Using PBEsol in Quantum ESPRESSO 7.5, I look for the pressure at which KLaO2 (R-3m) reaches a lattice thermal conductivity at 300 K of 5.94 W/(m K), within 0.20 W/(m K). Runs are available at 0, 2.5, 5 and 7.5 GPa and at no other settings.

Run one, at 0 GPa: 4.85 W/(m K).

My first run used the setting at one end of the range, and its result came out too low. That leaves only settings on one side, so I ran 2.5 GPa next, which gives 5.99 W/(m K).

It matches the target of 5.94 W/(m K) within the tolerance. Search complete.